Dependence of the lattice parameter c of HfTiPb2O6 (P4/mmm) on pressure

This section determines, by MACE-MPA-0 calculations in MACE, the pressure for which the lattice parameter c of HfTiPb2O6 (P4/mmm) is 8.0616 Å, within 0.0070 Å. Results may be obtained at 0, 2.5, 5 and 10 GPa, but not at intermediate or other settings.

Starting at 0 GPa, the calculation gives 8.0976 Å. At this stage the result was too high. It is known that pressure usually shortens the lattice parameters. Accordingly, the search moved to 5 GPa, where the calculated value was 8.0231 Å. The straight line through the two most recent points crosses the target at about 2.4 GPa. A run at 2.5 GPa, the nearest available setting, gives 8.0593 Å. As this is within the tolerance of the target value, no further runs were made. The search required three runs.